# Locating the biaxial strain in the (001) plane that yields a desired strain normal to the plane for NbGa3 (I4/mmm)

This section locates the biaxial strain in the (001) plane at which the calculated strain normal to the plane of NbGa3 (I4/mmm) equals −0.66 %, within 0.06 %. All runs use PBEsol in the unnamed plane-wave code. No setting other than -1.5, -0.75, +0.75 and +1.5 % can be sampled.

We start at −0.75 % and obtain 0.32 %. +0.75 % is chosen next because the value is too high and a crystal that is stretched in a plane usually gets thinner across it. This run gives −0.32 %. A linear estimate from the last two points places the target near +1.55 %. We run the closest setting, +1.5 %, and obtain −0.63 %. This meets the target: at +1.5 %, the result is −0.63 %, after three runs.